### Search over strain along [100] under uniaxial stress for a target volume per atom in CrW2CN2 (Amm2)

We have been determining, by calculation with PBEsol in VASP, which strain along [100] under uniaxial stress gives CrW2CN2 (Amm2) a volume per atom of 9.457 Å³ to within 0.006 Å³. The calculations could only be carried out at -1, -0.5, 0, +0.5 and +1 %, so the answer has to be read from these settings.

The search opened with a run at 0 %, which gave 9.484 Å³. Since stretching a crystal usually gives it more volume, and the value found so far was too high, the search shifted to -1 %, where the result was 9.428 Å³. Following a straight line through the previous two results, we expected to meet the target at about -0.48 %. The closest available setting, -0.5 %, gave 9.456 Å³. That is close enough to the target of 9.457 Å³, and no further runs were needed.